## Searching crystals that contain indium for a target band gap

The task is to find, among 12 crystals that contain indium, a crystal with a band gap of 1.342 eV, to within 0.050 eV, calculating one candidate at a time with SCAN in GPAW 26.7.0. The geometries used here come from an earlier relaxation with r2SCAN+D3(BJ).

Here is the mean atomic mass for each candidate, known before we start:

```
candidate	structure	mean atomic mass (u)
GaIn3Te2S2	P3m1	91.7
GaIn3Se4	Pm	91.3
GaInS2	P3m1	62.2
InTe	P-6m2	121.2
GaIn3Te4	Pm	115.6
NbInTe2Se2	P-6m2	103.5
In2SeS	Cm	85.2
Ga3InTe4	P3m1	104.3
Ga3InSe4	P3m1	80.0
Ga3InS4	P3m1	56.5
InB5N6	P-62m	21.1
ScInSe3	P3m1	79.3
```

For crystals that contain indium, earlier results show that the mean atomic mass and the band gap mostly move in opposite directions, with a higher mean atomic mass going along with a smaller band gap, and that guides the search.

1. The first candidate is NbInTe2Se2, with a band gap of 0.000 eV.
2. We're below the target, so we pick Ga3InS4, whose mean atomic mass of 56.5 u is lower. That gives 1.702 eV.
3. A straight line through the last two results puts the target at a mean atomic mass of about 66.4 u. Among the candidates left, GaInS2 comes nearest with 62.2 u, and it gives 1.372 eV.

With 1.372 eV, GaInS2 meets the target of 1.342 eV. The search took three runs.